### Determination of the biaxial strain in its plane required for a target band gap in Bi2BrClO2 (single layer)

Calculations at the LDA level with CP2K 2026.2 were used to find the biaxial strain in its plane for which the band gap of Bi2BrClO2 (single layer) equals 2.43 eV to within 0.02 eV. Runs can be performed only at the settings -2, -1, 0, +1 and +2 %, and no intermediate values are accessible.

A value of 2.34 eV resulted from the initial run at 0 %. The first result is below the target, so a second point at +2 % was calculated to find the direction of change. A value of 2.18 eV was obtained. From a straight line through the two most recent points, the target is expected at about -1.1 %. The run at -1 %, the nearest available setting, yielded 2.42 eV. Agreement within the tolerance was thereby reached after three runs, and the search was ended.